Aim of these runs: find the thickness of a film with (10-10) faces at which the electron affinity of AlN (wurtzite) comes to 3.05 eV within 0.01 eV. Method: PBE+D3(BJ), program: VASP 6.6.1. The geometries come from an earlier relaxation with PBEsol. I can only run the calculations at 8.1, 10.8, 13.5 and 16.2 Å.

I start at 13.5 Å, which gives 2.90 eV.

The value is below the target, but one point is not enough to know which way to go. At 16.2 Å I get 2.86 eV.

That went the wrong way, so I try 10.8 Å, on the other side. It gives 2.96 eV.

Right direction, too small a step. Next run at 8.1 Å: 3.05 eV.

That is within the tolerance, so I stop here after four runs.